One at a time, 11 crystals of two elements are calculated with PET-OMat-S in UPET until one has a density of 7.716 g/cm³, within 0.500 g/cm³.

Each candidate's mean atomic mass is known beforehand. The values are as follows.

| candidate | structure | mean atomic mass (u) |
|---|---|---|
| WP | zinc blende | 107.4 |
| MgTe | wurtzite | 76.0 |
| Cu2Sn3 | P6_3/mmc | 96.6 |
| SiC | P-6m2 | 20.0 |
| NbB2 | R-3m | 38.2 |
| CuW | P4/nmm | 123.7 |
| IrTe2 | Pnnm | 149.1 |
| W2B | I4/mcm | 126.2 |
| PtRu2 | P-62m | 132.4 |
| AlSb | wurtzite | 74.4 |
| YNi | Pnma | 73.8 |

Earlier results suggest a rule for crystals of two elements. Those with a higher mean atomic mass mostly show a higher density, and the next candidate is picked accordingly.

First candidate: PtRu2. It gives 15.302 g/cm³. That is too high, so next comes a crystal with a lower mean atomic mass: YNi, at 73.8 u. It gives 6.079 g/cm³. Linear estimate from the last two results: a mean atomic mass of about 84.2 u. The closest remaining candidate is MgTe, at 76.0 u. It gives 3.653 g/cm³. This breaks the rule of thumb, as MgTe lies further from the target. Mean atomic mass is not everything, so the search carries on. Since the value is too low, WP is chosen for its higher mean atomic mass of 107.4 u. Its result is 8.907 g/cm³. Joining the last two points with a straight line gives a mean atomic mass near 100.3 u. Cu2Sn3, with 96.6 u, is nearest among the rest and gives 7.582 g/cm³. This is the crystal in question, and the search ends.